The question is which of 10 crystals that contain boron has an elastic constant C44 of 39.92 GPa, within 6.00 GPa. I calculated the elastic constant C44 for one candidate at a time, with r2SCAN in the unnamed plane-wave code. I looked up the formation energy for each candidate in earlier calculations. The table below lists them.

| candidate | formation energy (eV/atom) |
|---|---|
| GaAg2BTe4 (I-4) | −0.0981 |
| B2PN (P3m1) | −0.2859 |
| TaBO4 (I4_1/amd) | −2.9301 |
| InBSbP (R3m) | 0.0276 |
| Zr2RuB (P6_3/mmc) | −0.2826 |
| YB6 (Pm-3m) | −0.4686 |
| Mg6Zn2BN (P4/mmm) | −0.0341 |
| GaBP2 (P-4m2) | −0.2723 |
| TiB (I4_1/amd) | −0.8694 |
| ZrHfSiB (P4/mmm) | −0.4341 |

I went by a trend seen in earlier results for crystals that contain boron. Those with a higher formation energy mostly have a lower elastic constant C44. I started with Zr2RuB, which gives 70.23 GPa. Too high, so I picked InBSbP, whose formation energy is higher at 0.0276 eV/atom. Its result is 39.82 GPa. So this is the crystal that meets 39.92 GPa.